This section finds the strain along [001] under uniaxial stress that gives Zr4Co7Ge6 (Im-3m) a transverse strain of -0.5 %, within 0.1 %. All runs used PBE as implemented in VASP 6.6.1. Only -3, -1.5, +1.5 and +3 % are available as settings for the runs.

At -1.5 %, the result is 0.4 %.

The current result is too high. Because a crystal that is stretched in one direction usually shrinks across it, the search moved to +1.5 %, which gave -0.4 %. This meets the target within the tolerance. The search required two runs.